The search covers 13 crystals of space group I-42d. Sought: a minimum optical phonon frequency of 41 cm⁻¹ within 2 cm⁻¹, calculated with r2SCAN in GPAW, one candidate per run.

Known volume per atom per candidate, taken from previous calculations:

```
candidate	volume per atom (Å³)
GaAgTe2	30.5
GaCuSe2	21.9
CdSiAs2	24.0
CdGeAs2	25.2
ZnSnSb2	31.3
Si2GeC	15.0
ZnGeAs2	22.5
SiGe2Sn	24.7
ZnPbP2	23.7
ZnSnAs2	25.2
CuInS2	21.3
NaAlTe2	33.8
AlAuTe2	30.0
```

The choice of candidate relies on earlier results for crystals of space group I-42d, in which a larger volume per atom mostly came with a lower minimum optical phonon frequency. The first candidate, ZnSnSb2, gives 50 cm⁻¹. The result is too high. The next candidate is NaAlTe2, with a larger volume per atom of 33.8 Å³. It gives 40 cm⁻¹. That matches the target within tolerance. The search ends with this crystal.